Which strain along [100] under uniaxial stress gives HfTi7Si8 (Pm) a mean nearest-neighbour distance of 2.4848 Å, within 0.0010 Å? Runs with PET-MAD-S 1.6 in UPET 0.3.1 settle it. Calculations are limited to the settings -2.4, -1.6, -0.8 and 0 %.

A first calculation at -0.8 % yields 2.4763 Å. The value so far is too low. Since stretching a crystal usually moves its atoms apart, the next setting is 0 %, which gives 2.4841 Å. The result is close enough to 2.4848 Å, and the search ends here.